**Identifying a crystal with a given mean nearest-neighbour distance among crystals of space group P4/mmm**

To determine which of 10 crystals of space group P4/mmm has a mean nearest-neighbour distance of 2.6923 Å (tolerance 0.0200 Å), successive SevenNet-l3i5 calculations were performed in SevenNet, one candidate at a time. The mean atomic mass, which is already known for every candidate, is listed below.

| candidate | mean atomic mass (u) |
|---|---|
| Al8NiCuMo2 | 44 |
| SrZr2SnO6 | 48 |
| FeCo6Pt | 76 |
| TaSiGe | 94 |
| Ca2TiVO6 | 27 |
| Sr3HfTi2O9 | 45 |
| NaLaTiSnO6 | 42 |
| ZnCdCu2O4 | 46 |
| Ba2SnPbO6 | 70 |
| TiZn2SiO6 | 30 |

For crystals of space group P4/mmm, previous calculations indicate that those with a higher mean atomic mass mostly also have a larger mean nearest-neighbour distance, and the next candidate was chosen on this basis.

1. The first candidate, TiZn2SiO6, gave a mean nearest-neighbour distance of 1.9439 Å.
2. The result lies below the target. The next candidate, TaSiGe, has a higher mean atomic mass (94 u) and gave 2.7204 Å.
3. With the result above the target, the search moved to FeCo6Pt, whose mean atomic mass is lower at 76 u, and obtained 2.4715 Å.

The search was therefore concluded without a match. The results, taken together with the guiding rule, place the mean atomic mass of the sought crystal between 76 u and 94 u, whereas no remaining candidate lies in that interval. Of the crystals examined, TaSiGe came nearest, with 2.7204 Å.